# Finding the thickness of a film with (010) faces that gives TiTaGe2 (Amm2) the wanted density of states near the Fermi level

We want to find the thickness of a film with (010) faces that brings the density of states near the Fermi level of TiTaGe2 (Amm2) to 0.88 states/eV per atom, within 0.01 states/eV per atom. The density of states near the Fermi level is calculated with PBE, using CP2K. All calculations used structures that had been relaxed beforehand with LDA. The available settings are limited to 4.5, 6, 7.5 and 8.9 Å, and no runs are possible between or beyond them.

Starting at 7.5 Å, the calculation gives 0.78 states/eV per atom.

The result is too low. To see which way to move, a second run is made at 4.5 Å, giving 0.98 states/eV per atom.

The results at 4.5 Å and 7.5 Å bracket the target. A run at 6 Å, between them, gives 0.88 states/eV per atom.

This meets the tolerance, and no further runs are needed.